### Screening crystals that contain oxygen for a chosen electronic permittivity

Which of 13 crystals that contain oxygen has an electronic permittivity of 2.473, within 0.200? We calculate the electronic permittivity one candidate at a time with PBE+D3(BJ) in VASP. Earlier calculations give the minimum direct gap of each candidate. They are listed below.

```
candidate	minimum direct gap (eV)
SbBrO (P4/nmm)	1.979
LiAsO2 (P4mm)	1.560
MgSnO2 (I4mm)	2.054
SnO2 (CdI2 type)	1.834
YBiTeO2 (I4mm)	1.538
LiSbO2 (P4mm)	1.556
Si2CO2 (I-4m2)	2.773
ZnSn3O4 (Amm2)	1.929
RbHO (P2_1/m)	3.291
SbOF (P2_1/c)	2.973
AlBiO3 (R3m)	2.906
HgO (Pnma)	1.479
LiPO3 (R3m)	3.342
```

Earlier results for crystals that contain oxygen show that a larger minimum direct gap mostly goes with a lower electronic permittivity. This guides the choice.

For LiPO3, the first candidate, the electronic permittivity is 2.216.

This is too low, so we pick a crystal with a smaller minimum direct gap: RbHO, at 3.291 eV. It gives 2.484.

This is the crystal we wanted. We stop here.